For HfO2 (Pnma), the biaxial strain in the (001) plane that brings the minimum direct gap to 3.374 eV within 0.008 eV was sought through calculations with PBEsol in the unnamed code. Results can be obtained at -2.4, -1.2, 0, +1.2 and +2.4 %, and at no other settings.

Initially, a value of 3.328 eV was obtained at +1.2 %. As the value was too low and the direction of change was not yet known, a second run was made at +2.4 %. It gave 3.375 eV. This lies within the tolerance, and the search was ended after two runs.